For Ca3Zn6BiAs3P2 (P31m), the task is to tune the strain along [11-20] under uniaxial stress until the density is 5.083 g/cm³ to within 0.004 g/cm³. The calculations were done with PBE in VASP 6.6.1. Runs are limited to -1.6, -0.8, 0, +0.8 and +1.6 %, and no other settings are available.

I started at -1.6 % and got 5.169 g/cm³.

The current value is too high, and stretching a crystal usually lowers its density. That makes 0 % the sensible next step. It gave 5.126 g/cm³.

A straight-line fit to the last two runs points to about +1.60 %. The nearest setting is +1.6 %, with a result of 5.082 g/cm³.

This one is inside the tolerance, which ends the search.